# Biaxial strain in the (001) plane and the density of AlFeCo2 (Heusler)

The task is to find the biaxial strain in the (001) plane at which the density of AlFeCo2 (Heusler) reaches 7.48 g/cm³, within 0.01 g/cm³. r2SCAN+rVV10 calculations in the unnamed code provide the answer. The available runs cover -3, -2, -1 and 0 % and no settings in between.

We start at 0 % and obtain 7.41 g/cm³. The current result is too low, and stretching a crystal usually lowers its density. The search therefore tries -2 % next and obtains 7.55 g/cm³. The straight line through the two latest runs hits the target at about -1.0 %. We take -1 %, the nearest setting, and obtain 7.48 g/cm³. That meets the target of 7.48 g/cm³ within the tolerance, and the search stops.